### Locating the strain along [001] under uniaxial stress at which ZrHfO4 (I4_1/a) attains a given density

Using r2SCAN in VASP, we determined the strain along [001] under uniaxial stress required for the density of ZrHfO4 (I4_1/a) to equal 8.27 g/cm³ within 0.01 g/cm³. Runs are available at 0, +0.5, +1 and +1.5 % and at no other settings.

An initial calculation at 0 % returned 8.30 g/cm³. It is known that stretching a crystal usually lowers its density. With the current value too high, the search moved to +1 %, where the result was 8.24 g/cm³.

From a linear estimate through the last two runs, the target should be reached at roughly +0.50 %. At +0.5 %, the closest accessible setting, the value was 8.27 g/cm³. The result is within the tolerance, and no further runs were needed. In total the search took three runs.